Required biaxial strain in the (0001) plane for a given density of Si5Ge (P3m1)

For Si5Ge (P3m1) I looked for the biaxial strain in the (0001) plane that gives a density of 2.836 g/cm³, accepting a deviation of up to 0.005 g/cm³. The calculations were done with PBEsol in GPAW. Runs are available only at 0, +0.75, +1.5 and +2.25 %.

The first run, at 0 %, gives 2.869 g/cm³. It is known that stretching a crystal usually lowers its density. The value I have is too high, so I stepped to +0.75 % on the appropriate side and obtained 2.836 g/cm³. This is close enough to the target of 2.836 g/cm³, and the search ends after two runs.